For Al6CoNi5 (P2/m), I searched for the biaxial strain in the (001) plane that brings the mean nearest-neighbour distance to 2.459 Å ± 0.001 Å. All runs used MACE-MPA-0 in MACE 0.3.16. I can only run calculations at the following settings: -2.4, -1.6, -0.8 and 0 %.

I began with a run at 0 %, which gave 2.485 Å. So far the result is too high. It is known that stretching a crystal usually moves its atoms apart. On that basis I continued with -1.6 %, which gave 2.468 Å.

A straight line through the last two runs reaches the target at about -2.45 %. The nearest available setting is -2.4 %, which gave 2.459 Å. The result lies within the tolerance of the target, so no further runs are needed.